Matching a wanted ionisation energy among films with (100) faces

Among 14 films with (100) faces, I looked for an ionisation energy of 3.234 eV to within 0.200 eV, calculating one candidate at a time with r2SCAN+rVV10 in the unnamed code.

Earlier calculations already give the band gap of each candidate, and I have collected them in the table below.

| candidate | crystal structure | film | band gap (eV) |
|---|---|---|---|
| ZrO2(100) | Pca2_1 | 13.3 Å | 4.020 |
| HfTiO4(100) | C2/m | 15.4 Å | 2.622 |
| CdSO4(100) | Pmn2_1 | 13.0 Å | 3.608 |
| InHO2(100) | Pmn2_1 | 13.3 Å | 2.239 |
| In3SbAsP(100) | Imm2 | 8.7 Å | 0.907 |
| GaAg2BS4(100) | I-4 | 5.5 Å | 1.810 |
| ThHfSi2O8(100) | I-4m2 | 3.4 Å | 4.198 |
| CuSbS2(100) | Pnma | 9.0 Å | 0.383 |
| InAgS2(100) | Pna2_1 | 10.5 Å | 1.175 |
| Sr3SiO(100) | Pnma | 10.6 Å | 0.204 |
| Ca2PtO4(100) | Pbam | 14.3 Å | 0.631 |
| KLaTiO4(100) | P4/nmm | 9.5 Å | 2.976 |
| Zn4TeSe2S(100) | I-42m | 14.2 Å | 1.000 |
| BiVO4(100) | P4/nbm | 11.2 Å | 1.995 |

Among films with (100) faces, earlier results suggest that a larger band gap mostly goes with a higher ionisation energy. That gave me a way to choose.

The first candidate is GaAg2BS4(100), and its ionisation energy comes out as 5.605 eV. The result is above the target, so I picked CuSbS2(100), whose band gap is smaller at 0.383 eV. It gives 5.139 eV. The value is too high, so the next candidate has a smaller band gap: Sr3SiO(100), at 0.204 eV, giving 1.956 eV. After three runs, the search ends without a match. Going by the results so far and the rule I used to steer the search, the crystal I was after should have a band gap between 0.204 eV and 0.383 eV. Yet none of the candidates I had not tried falls in that range. The closest I came was Sr3SiO(100), at 1.956 eV.